## A search over pressure for a given mean nearest-neighbour distance in TiO2 (I4_1/amd)

We want to find the pressure at which TiO2 (I4_1/amd) has a mean nearest-neighbour distance of 1.917 Å, within 0.001 Å. The runs are done with PBEsol, using VASP. We should keep in mind that runs can only be made at the following settings: 0, 2.5, 5 and 7.5 GPa.

We begin at 0 GPa and obtain 1.930 Å.

The value so far is too high. Since pressure usually brings the atoms closer together, the next setting should lie on the side this indicates, and so we take 5 GPa, which gives 1.917 Å. That lies within the tolerance of the target, so the search ends here.